Aim: find the thickness of a film with (11-20) faces at which InCuO2 (R-3m) has a minimum direct gap of 0.291 eV, within 0.008 eV, using PBE in Quantum ESPRESSO. Runs are possible only at 5, 6.7, 8.4 and 10.1 Å.

A first run at 8.4 Å yields 0.201 eV. The result is too low. To find the direction, a second run is made at 5 Å, which gives 0.353 eV. The results at 5 Å and 8.4 Å bracket the target. The next run, at 6.7 Å, gives 0.288 eV. This is within tolerance of the target, so the search ends.